# Choosing the biaxial strain in the (100) plane at which Ca3ZnF8 (Cmmm) attains a required band gap

We want the biaxial strain in the (100) plane at which Ca3ZnF8 (Cmmm) has a band gap of 6.516 eV, within 0.010 eV. To find it, runs are made with PBE+U in VASP 6.6.1. Before these calculations, the structures were relaxed with PBEsol. The choice of settings is limited to -3.6, -2.4, -1.2 and 0 %, and no further values can be calculated.

The first run, at 0 %, gives 6.310 eV. With the first run already at an end of the range and its value too low, there was just one direction left to go. Moving that way to -2.4 % gave 6.511 eV. The result falls within the tolerance, so no further runs are needed. In all, two runs were made.